Among 8 films with (001) faces that contain sulfur, which one has an electron affinity of 3.0 eV, within 0.1 eV? I find out with PBE calculations in SIESTA 5.4.2, one crystal at a time. For the structures themselves I relied on a prior relaxation with PBEsol. The table below lists the band gap of each candidate, taken from earlier calculations.

```
candidate       crystal structure                   film  band gap (eV)
BaZrS3(001)                  Pnma                 13.9 Å           0.94
KNa2SbS4(001)               I-42m                  3.9 Å           2.45
Na2CdSnS4(001)              I-42m                  6.6 Å           0.67
SnSO(001)                   P2_13                  8.6 Å           0.71
ZrS2(001)                  P2_1/c                 12.4 Å           1.00
La2SO6(001)                  C2/c                  4.0 Å           4.78
Na4SnS4(001)              P-42_1c                  3.5 Å           2.29
Zn3W3S4O8(001)                  –  7 Å, S at the surface           1.89
```

Among films with (001) faces that contain sulfur, earlier results show that a larger band gap mostly comes with a smaller electron affinity. So I use the band gap to decide which candidate to try.

1. My first calculation is for SnSO(001), which gives 5.2 eV.
2. The result is above the target. I therefore choose Na4SnS4(001), with a larger band gap of 2.29 eV, and get 3.0 eV.

So this crystal is the one I wanted, and I stop here.